Which pressure gives ZnS (zinc blende) a transverse speed of sound of 2.608 km/s, to within 0.010 km/s? We find out by calculating with PBEsol in VASP. We can only run calculations at 0, 2.5, 5, 7.5 and 10 GPa, so those are the settings we have to work with.

At 0 GPa, our first calculation gives 2.883 km/s.

Starting at an end of the range, we get a value that is too high. That leaves one direction to search in. 5 GPa comes next and gives 2.756 km/s.

If we draw a straight line through the last two points, it reaches the target near 10.8 GPa. We run the closest available setting, 10 GPa, and get 2.602 km/s.

This one lands close enough to 2.608 km/s, inside the tolerance, and the search ends.

Let's put every run in one table, in the order we made them.

```
pressure (GPa)  transverse speed of sound (km/s)
0                                          2.883
5                                          2.756
10                                         2.602
```